Which of the crystals of space group Imm2 has the wanted Debye temperature?

The question is which of 10 crystals of space group Imm2 has a Debye temperature of 265.88 K, within 10.00 K. It is answered by calculating the Debye temperature of the candidates one by one, with MACE-MPA-0 in MACE 0.3.16.

From earlier calculations, the volume per atom is already available for every candidate. These values are shown below.

| candidate | volume per atom (Å³) |
|---|---|
| Zn5TeSe2S2 | 23.37 |
| ZrHfTiSiO8 | 11.13 |
| Ta3WN4 | 10.61 |
| Al3As2P | 22.42 |
| Ti3Al8Mo | 15.58 |
| Si2GeSnO8 | 9.59 |
| CaZn6O7 | 13.09 |
| Al2CoPt | 13.16 |
| Ga3As2P | 22.64 |
| In3As2P | 28.53 |

In earlier results for crystals of space group Imm2, crystals with a larger volume per atom mostly showed a lower Debye temperature. Candidates are therefore picked with this trend in mind.

1. The first candidate is Ta3WN4, for which a Debye temperature of 436.58 K is obtained.
2. The result lies above the target. For this reason Al2CoPt is taken next, as its volume per atom is larger (13.16 Å³). A value of 340.52 K is obtained.
3. If a straight line is drawn through the last two results, the target is expected at a volume per atom of about 15.14 Å³. The closest candidate left is Ti3Al8Mo (15.58 Å³), for which 543.93 K is obtained.
4. The rule of thumb does not hold for Ti3Al8Mo: its result has moved away from the target. Other factors besides volume per atom must play a part, and the search is continued. A larger volume per atom should bring the value down, so In3As2P is chosen, with 28.53 Å³. Its result is 235.33 K.
5. A smaller volume per atom should bring the value up, so Zn5TeSe2S2 is chosen, with 23.37 Å³. Its result is 263.10 K.

With this crystal the target is reached, so no further candidates need to be calculated.